Selection by density of states near the Fermi level within a set of crystals of two elements

The question is which of 11 crystals of two elements has a density of states near the Fermi level of 0.17 states/eV per atom, within 0.03 states/eV per atom. The density of states near the Fermi level is calculated one candidate at a time with RPBE+SOC in Elk 10.4.9. All calculations start from structures that PBEsol had already relaxed. The table below lists the mean atomic mass of each candidate, which is already known.

```
candidate           mean atomic mass (u)
HfC (rock salt)                       95
ZrRu3 (Cu3Au type)                    99
TaGe (zinc blende)                   127
TiC (rock salt)                       30
ZrC (rock salt)                       52
ZrAl3 (Cu3Au type)                    43
CoSi2 (fluorite)                      38
RuSi2 (fluorite)                      52
ZrIr3 (Cu3Au type)                   167
NiSi2 (fluorite)                      38
NbC (rock salt)                       52
```

Earlier results indicate a rule for crystals of two elements. Those with a higher mean atomic mass mostly show a higher density of states near the Fermi level. The search relies on this rule.

We start with NiSi2. The calculation gives 0.30 states/eV per atom.

The result exceeds the target. So we choose TiC, whose mean atomic mass is lower at 30 u. Its result is 0.14 states/eV per atom.

This matches the target of 0.17 states/eV per atom within the tolerance. It is the crystal that was sought.